Goal: find the pressure that gives CaHf2PbO6 (Amm2) a band gap of 2.98 eV, to within 0.01 eV. Each run is an LDA calculation in SIESTA. The structures were relaxed beforehand with r2SCAN. Calculations exist for 0, 2.5, 5 and 10 GPa and for no other settings.

A first calculation at 0 GPa returns 3.22 eV. After a first run at the end of the range that came out too high, only one direction is left. 2.5 GPa gives 3.17 eV. From the last two runs, a straight line hits the target at roughly 12.0 GPa. At 10 GPa, the closest setting, the result is 2.98 eV. That is close enough to 2.98 eV. The search stops after three runs.